The aim is to identify one of 9 crystals of space group I4_1/a with an electronic permittivity of 4.515, accurate to 0.040, and PBEsol calculations in the unnamed plane-wave code are carried out candidate by candidate. Earlier calculations provide the band gap for every candidate, as summarised below.

```
candidate  band gap (eV)
ThGeO4             4.066
MgMoO4             2.386
BaWO4              4.700
ZnMoO4             1.597
LuSbO4             2.232
Li4HN              1.935
HfGeO4             4.208
HfTiO4             3.260
LaNbO4             4.142
```

The choice of candidates was guided by earlier results for crystals of space group I4_1/a, in which a larger band gap is mostly accompanied by a lower electronic permittivity.

The first calculation, for MgMoO4, returns 4.614. The value lies above the target, which points to a candidate whose band gap is larger. For HfTiO4, with 3.260 eV, the result is 5.843. The result for HfTiO4 has moved away from the target, contrary to the rule of thumb, so the band gap is evidently not all that matters. As the result exceeds the target, the search turns to a crystal with a larger band gap, namely BaWO4 (4.700 eV), and obtains 3.548. Joining the last two results by a straight line suggests a band gap near 4.093 eV. The nearest remaining candidate is ThGeO4, with 4.066 eV, for which the result is 4.501. This value matches the target of 4.515 within the tolerance, so this crystal is the one sought.